The task is to find, among 14 crystals of space group Cmmm that contain oxygen, one with a Debye temperature of 576.2 K (within 10.0 K). Candidates are calculated one by one using MACE-MPA-0 in MACE 0.3.16.

We have the mean nearest-neighbour distance for all candidates from earlier calculations. They are listed here.

| candidate | mean nearest-neighbour distance (Å) |
|---|---|
| NaLaZr2O6 | 2.1987 |
| TaSO | 2.1942 |
| ZrGeO4 | 1.9578 |
| ScNbO4 | 2.0269 |
| LuTaO4 | 2.0265 |
| Hf2SiGeO8 | 1.8775 |
| TiNbIr2O8 | 2.0173 |
| HfSiGe2O8 | 1.8759 |
| Ba2SrSn3O9 | 2.2445 |
| SiGeSn2O8 | 1.8802 |
| Ni2CuO3 | 2.1115 |
| ScSbO4 | 2.0200 |
| Bi4TeSeO4 | 2.5539 |
| ScPO4 | 1.7673 |

Earlier results for crystals of space group Cmmm that contain oxygen show that those with a larger mean nearest-neighbour distance mostly have a lower Debye temperature. We use this to choose the next candidate. First up is ScNbO4, with a Debye temperature of 609.4 K. Since the result is too high, we turn to Ni2CuO3, which has a larger mean nearest-neighbour distance (2.1115 Å). It gives 583.5 K. This is the crystal we were looking for, so the search stops here.